The aim is the biaxial strain in the (0001) plane at which AlGa5N6 (P3m1) has a mean nearest-neighbour distance of 1.9498 Å, within 0.0010 Å. Runs with PBEsol in VASP are used to find it. Runs are available only at 0, +0.8, +1.6 and +2.4 %.

The first run, at +1.6 %, gives 1.9473 Å.

So far the value was too low. The next setting, +2.4 %, lies on the side indicated by the fact that stretching a crystal usually moves its atoms apart. Its result was 1.9504 Å. The value is close enough to the target, so no further run is needed. The search took two runs.